### Finding the strain along [110] under uniaxial stress that gives ZnCu2GeS4 (I-4) a chosen mean nearest-neighbour distance

Which strain along [110] under uniaxial stress gives ZnCu2GeS4 (I-4) a mean nearest-neighbour distance of 2.2736 Å, within 0.0005 Å? To find out, we calculate the mean nearest-neighbour distance with PBEsol in GPAW 26.7.0 at several settings. We can carry out runs at -3, -2, -1 and 0 % and at no other settings.

The first run, at -3 %, gives 2.2643 Å. So far the value is too low. Physics gives a clear hint here: stretching a crystal usually moves its atoms apart. Following that hint, we move to -1 % and obtain 2.2700 Å. A straight line through the last two runs reaches the target at about +0.3 %. The nearest setting available is 0 %, which gives 2.2734 Å. This result lies within the tolerance, which completes the search.